The task is to find, among 14 crystals that contain cadmium, one whose band gap is 4.2 eV within 0.2 eV. Candidates are calculated one by one with PBE+D3(BJ), using CP2K. Before these calculations, all structures were relaxed with PBEsol. Each candidate's mean atomic mass is known beforehand and appears in the table below.

```
candidate     structure  mean atomic mass (u)
ZnAl4CdO8            Cm                 29.55
SrCdF4           P4/mmm                 46.00
Cd2P3I             C2/c                 74.11
Li2Cd2PN            R3m                 47.28
ZnCdHgTe3          P3m1                126.86
CdHgO2             P3m1                 86.25
Cd2AsCl             R3m                 83.80
MgZnCdTe3          P3m1                 97.48
Na2SrCdSb2       Pmc2_1                 81.59
Mg3CdH2F6          C2/m                 25.11
Cd3Hg3Te4Se2       P3m1                133.95
Zn2Cd2TeSe2S       P31m                 84.15
Zn2CdTeSe2         P3m1                 88.12
SrCaCd4Bi4         P2/m                141.33
```

In the search that follows, one guide is the trend seen earlier for crystals that contain cadmium: where the mean atomic mass is higher, the band gap is mostly smaller.

Calculated first, Mg3CdH2F6 has a band gap of 5.1 eV.

The result lies above the target. The next candidate therefore has a higher mean atomic mass, namely SrCdF4 at 46.00 u, and gives 4.1 eV.

This crystal is the one sought, and the search ends after two runs.